Searching among crystals of four elements for a particular minimum direct gap

Using HSE06 in the unnamed code, I searched 11 crystals of four elements for a minimum direct gap of 2.20 eV, within 0.08 eV, one calculation at a time. Earlier calculations already give the volume per atom of each candidate, and I have collected them in the table below.

| candidate | structure | volume per atom (Å³) |
|---|---|---|
| Ba2TaBiO6 | C2/m | 15.68 |
| Al3Si5N9O | Pbcm | 10.19 |
| AlGaIn2As4 | R3m | 25.65 |
| Ga2Cu2Se3S | C2 | 21.31 |
| Ba2AgSbO6 | I4/m | 14.51 |
| Al2Ag2TeSe3 | C2 | 26.24 |
| Al2Ga4As3P3 | P3m1 | 21.66 |
| BaHf2PbO6 | Imm2 | 14.47 |
| ZnCdSi2As4 | I-4 | 22.83 |
| ZnAl4As4Se | R3m | 22.98 |
| GaAg2BS4 | I-4 | 18.88 |

Earlier results offer a useful hint for crystals of four elements. Those with a larger volume per atom mostly have a smaller minimum direct gap, so I chose with that in mind.

1. I began with Al3Si5N9O and got 2.99 eV.
2. Since the value is too high, I chose BaHf2PbO6, with a volume per atom of 14.47 Å³, which is larger. The result is 5.12 eV.
3. The rule of thumb failed for BaHf2PbO6, whose result moved away from the target. So the volume per atom is only part of the picture, and I continued. Since the value is too high, I chose Al2Ag2TeSe3, with a volume per atom of 26.24 Å³, which is larger. The result is 2.17 eV.

With this, the search is over: this crystal is the one I was after.